### Selecting a crystal with a prescribed band gap from crystals with the half-Heusler structure

The task is to identify which of 12 crystals with the half-Heusler structure reaches a band gap of 1.601 eV within 0.040 eV. Calculations with DD-r2SCANH in VASP treat one candidate at a time. The structures were taken from an earlier relaxation with r2SCAN. For all candidates, the mean atomic mass is already available, as listed below.

| candidate | mean atomic mass (u) |
|---|---|
| TiAlAu | 91 |
| ZrAlAu | 105 |
| TaGaPt | 149 |
| TaInPt | 164 |
| TaAlPt | 134 |
| TaTlPt | 193 |
| LiZnSb | 65 |
| ZrPtGe | 120 |
| LiZnAs | 49 |
| LiZnN | 29 |
| HfAlAu | 134 |
| LiZnP | 34 |

For crystals with the half-Heusler structure, earlier results indicate that the mean atomic mass and the band gap mostly move in opposite directions: a higher mean atomic mass tends to accompany a smaller value of band gap. The choice of candidates follows this.

Starting with TiAlAu, the band gap is found to be 1.003 eV. The result lies below the target. The search therefore moves to LiZnN, whose mean atomic mass is lower at 29 u, and obtains 1.970 eV. A linear estimate from the last two results puts the target near a mean atomic mass of 53 u. The nearest remaining candidate is LiZnAs (49 u), which yields 1.611 eV. This crystal fulfils the condition, which concludes the search.